Using Quantum ESPRESSO with PBE, a series of runs for Cu2ZnSnSe4 (I-42m) was made to locate the biaxial strain in the (001) plane that gives a volume per atom of 24.180 Å³ to within 0.040 Å³. Only the settings 0, +1.5, +3 and +4.5 % were accessible in the calculations.

The first run, at 0 %, gives 23.939 Å³. So far the result is too low, and stretching a crystal usually gives it more volume. The search therefore moves to +3 %, where the value is 24.417 Å³. Next, +1.5 % is chosen as the available setting nearest to +1.5 %, where a straight line through the last two results meets the target. It gives 24.185 Å³. This lies within the tolerance, so the search ends here.

Below, the complete set of runs described in this section is given in the sequence in which they were made.

```
strain (%)  volume per atom (Å³)
0                         23.939
3                         24.417
1.5                       24.185
```